For PbCl2 (single layer), the biaxial strain in its plane is sought at which the minimum optical phonon frequency equals 67.63 cm⁻¹ to within 0.80 cm⁻¹. Each run uses PBEsol in VASP 6.6.1. The available settings are limited to 0, +1.5, +3 and +4.5 %.

The search begins at 0 %, with a result of 83.25 cm⁻¹. With the extreme setting already giving too high a value, only settings in one direction are left to test. Next is +1.5 %, with a result of 78.89 cm⁻¹. From a linear estimate through the last two points, the target lies at about +5.4 %. The run at the nearest available setting, +4.5 %, gives 67.82 cm⁻¹. This meets the target of 67.63 cm⁻¹ within the tolerance, and no further runs are needed.

All runs from this section are summarized below in chronological order.

```
strain (%)	min. optical phonon at Γ (cm⁻¹)
0	83.25
1.5	78.89
4.5	67.82
```